Which of the crystals that contain zinc reaches a given longitudinal speed of sound

Which of 10 crystals that contain zinc has a longitudinal speed of sound of 4.95 km/s, within 0.05 km/s? This is answered by calculating the longitudinal speed of sound of one candidate at a time, with PBEsol in VASP.

Below, the candidates are listed with their mean atomic mass, which did not need to be calculated for the search.

```
candidate	mean atomic mass (u)
MgZnCd2O4 (P3m1)	47.3
Zn2Cd4Se3S3 (P3m1)	76.1
Na4MgZn3As4 (I-42m)	51.0
ScZn (CsCl type)	55.2
SrZn2P2 (P-3m1)	56.1
MgZn2Cd3O6 (P31m)	49.0
ZnBeCdSe3 (P3m1)	70.6
ScZn2 (I4/mmm)	58.6
Zn3CdS4 (P3m1)	54.6
LuZnSn (half-Heusler)	119.7
```

Among crystals that contain zinc, earlier results suggest that the longitudinal speed of sound mostly falls as the mean atomic mass rises. The search uses this to choose the next candidate.

The search begins with MgZn2Cd3O6, which gives 5.07 km/s. The last result is too high, so a crystal with a higher mean atomic mass is next: Zn3CdS4, whose mean atomic mass is 54.6 u. It gives 4.98 km/s. The search stops here, since this crystal is the one that was looked for.